We want the net spin moment per atom of ScNbFe4 (P-6m2) to be 0.917 μB, within 0.007 μB, and vary the pressure to get there. The calculations use PBE in VASP 6.6.1. Only the following settings can be run: 0, 2.5, 5 and 7.5 GPa.

At 0 GPa the result is 0.969 μB.

First run: extreme setting, value too high. Only the settings on one side remain, so 2.5 GPa comes next. Result: 0.937 μB.

The linear estimate from the last two runs is about 4.1 GPa. The nearest setting that can be used is 5 GPa. It gives 0.902 μB.

Settings 2.5 GPa and 5 GPa are neighbours, and their results bracket 0.917 μB. Neither is close enough. The nearest result comes from 5 GPa (0.902 μB). Linear interpolation puts the target near 3.9 GPa.